Selecting from crystals that contain magnesium a crystal with a wanted band gap

Task: search 12 crystals that contain magnesium for a band gap of 2.10 eV within 0.10 eV, running PBE in the unnamed plane-wave code for one candidate at a time. Start from formation energy, known for each candidate from earlier calculations.

| candidate | formation energy (eV/atom) |
|---|---|
| Mg2BrCl3 (P-6m2) | -1.623 |
| MgHfO3 (P4/mbm) | -2.798 |
| Mg4Zn3O7 (C2/m) | -2.084 |
| MgZn3O4 (Pm) | -1.724 |
| Mg2InAgSe4 (Cm) | -0.817 |
| Mg2PdPt (C2/m) | -0.550 |
| MgAg4Sb2 (R-3m) | -0.035 |
| BaMgCd4Sb4 (P2/m) | -0.325 |
| Na6MgO4 (P6_3mc) | -1.458 |
| GdMgHgPt (F-43m) | -0.682 |
| Mg3ZnCd8Pd2Pt2 (Fmm2) | -0.249 |
| SrMgNb2Pb2O9 (P-3m1) | -2.359 |

Earlier results for crystals that contain magnesium show that a higher formation energy mostly goes with a smaller band gap. This guides the choice.

1. Calculating SrMgNb2Pb2O9 first yields a band gap of 2.80 eV.
2. To bring the value down, we choose a higher formation energy. MgZn3O4 has -1.724 eV/atom and gives 1.27 eV.
3. A linear estimate places the target at about -2.068 eV/atom in formation energy. Of the remaining crystals, Mg4Zn3O7 (-2.084 eV/atom) is nearest. Result: 2.07 eV.

This crystal meets the tolerance and ends the search.